One at a time, candidates from 11 crystals that contain indium are calculated with PBEsol in SIESTA, until one shows a formation energy of -1.5574 eV/atom within 0.0700 eV/atom. The following values of volume per atom come from earlier calculations on the candidates.

```
candidate	structure	volume per atom (Å³)
AlIn5Sb4N2	P3m1	27.134
InNi2SbO6	R3	11.038
InCuGe2O6	R3	10.975
InAg9Sn2	P2	18.421
NbInO4	Cmmm	12.485
AlGaIn3As2P3	Cm	24.721
YSc2InN4	P2/m	12.399
InCu6Sn	P4/mmm	13.750
InCd2N	R-3m	18.428
LaInAu2O4	C2/m	17.033
Ba3Zr3In2N2	P-4m2	24.105
```

Among crystals that contain indium, a larger volume per atom has mostly gone with a higher formation energy in earlier results, and the search uses this as a guide.

First, InNi2SbO6 is calculated. Its formation energy is -1.1889 eV/atom. The result is above the target. The next candidate, InCuGe2O6, has a smaller volume per atom of 10.975 Å³ and gives -1.5096 eV/atom. This crystal is the one that was looked for, so the search ends after two runs.